**Zn3BeTe4 (P-43m): adjusting biaxial strain in the (111) plane to obtain a required volume per atom**

The volume per atom of Zn3BeTe4 (P-43m) is to be brought to 27.593 Å³, within 0.040 Å³, by adjusting the biaxial strain in the (111) plane. All runs use r2SCAN in the unnamed code. Only the settings -0.75, 0, +0.75 and +1.5 % are accessible to the calculations.

The search begins at 0 %, which gives 27.011 Å³. At this stage the result is too low. It is known that stretching a crystal usually gives it more volume. The search therefore moves to +1.5 %, where the value is 27.608 Å³. This meets the target within the tolerance. The search concludes after two runs. By interpolation, a value of precisely 27.593 Å³ corresponds to roughly +1.462 %.